The question is which biaxial strain in the (001) plane brings the in-plane stress of VCr4CuS8 (F-43m) to 2.07 GPa, within 0.40 GPa. Calculations with PBE in VASP answer it. The available settings are -3, -1.5, +1.5 and +3 %. No others can be run.

Run one is at -3 %. It gives -4.21 GPa. The value so far is too low. It is known that more stretching needs more tensile stress. This points to +1.5 %. The run there gave 1.89 GPa. This is within the tolerance. The search ends.